I wanted to find the strain along [001] under uniaxial stress at which TiRu (CsCl type) had a density of 8.67 g/cm³, to within 0.01 g/cm³, and ran PBEsol calculations in VASP 6.6.1 to find it. The calculations could only be run at 0, +1, +2 and +3 %.

The first run, at 0 %, gave 8.77 g/cm³. Since stretching a crystal usually lowers its density and the current value was too high, the next run went to +1 %. That run gave 8.72 g/cm³.

A straight line through the last two runs reached the target at about +2.0 %. The nearest available setting was +2 %, which gave 8.68 g/cm³. Since that was close enough to 8.67 g/cm³, no further runs were needed.